## Which of the crystals that contain niobium has the formation energy we are after?

Using rVV10 in VASP 6.6.1, we look for a crystal with a formation energy of -0.2578 eV/atom, within 0.0500 eV/atom, among 11 crystals that contain niobium. The candidates are calculated one by one.

Before starting, here is the mean atomic mass of every candidate:

<table>
<tr><th>candidate</th><th>structure</th><th>mean atomic mass (u)</th></tr>
<tr><td>TiNbMo2Te8</td><td>Pmm2</td><td>113</td></tr>
<tr><td>NbWTe4</td><td>P-6m2</td><td>131</td></tr>
<tr><td>NbWS4</td><td>P-6m2</td><td>67</td></tr>
<tr><td>NbWTeSe3</td><td>P3m1</td><td>107</td></tr>
<tr><td>Ta2NbVN4</td><td>Pmm2</td><td>70</td></tr>
<tr><td>Zr2TaNbN4</td><td>Pmm2</td><td>64</td></tr>
<tr><td>Ti2TaNbN4</td><td>Pmm2</td><td>53</td></tr>
<tr><td>NbMoTe4</td><td>P-6m2</td><td>117</td></tr>
<tr><td>Hf2TaNbN4</td><td>Pmm2</td><td>86</td></tr>
<tr><td>NbMoS4</td><td>C2/m</td><td>53</td></tr>
<tr><td>NbRu</td><td>CsCl type</td><td>97</td></tr>
</table>

To choose the next candidate, we use a trend seen in earlier results for crystals that contain niobium: those with a higher mean atomic mass mostly have a higher formation energy.

The first candidate is NbWTeSe3, and its formation energy comes out as -0.4699 eV/atom. We need a higher result, which points to a higher mean atomic mass. NbMoTe4, with 117 u, gives -0.2587 eV/atom. We are within the tolerance now, so the search stops here with this crystal after two runs.